Biaxial strain in the (10-10) plane required for a target volume per atom in Mg2TiSnO6 (R3)

The question considered is which biaxial strain in the (10-10) plane brings the volume per atom of Mg2TiSnO6 (R3) to 10.28 Å³, with a tolerance of 0.02 Å³. It is answered by PET-MAD-S 1.6 calculations in UPET. The search is restricted to the computed settings, namely -3.6, -2.4, -1.2 and 0 %.

A first calculation at -1.2 % gives 10.60 Å³. As stretching a crystal usually gives it more volume, and the value obtained so far was too high, the search continued with -3.6 %. The result was 10.28 Å³. This value lies within the tolerance of the target, and the search stops after two runs.